The aim is to find the pressure that brings the lattice parameter a of HfCo2Si2 (I4/mmm) to 3.6303 Å, within 0.0050 Å. We answer this with PET-MAD-S 1.6 in UPET. The available settings are limited to 0, 4, 8, 12 and 16 GPa.

The search begins at 0 GPa, which gives 3.7042 Å. We know that pressure usually shortens the lattice parameters. As the present value is too high, the search continues with 4 GPa and obtains 3.6778 Å. From a straight line through the two most recent runs, the target lies at roughly 11.2 GPa. At 12 GPa, the closest available setting, we find 3.6334 Å. The search therefore ends after three runs, since the result falls within the tolerance.

The table that follows gives each run described above, in chronological order.

| pressure (GPa) | a (Å) |
|---|---|
| 0 | 3.7042 |
| 4 | 3.6778 |
| 12 | 3.6334 |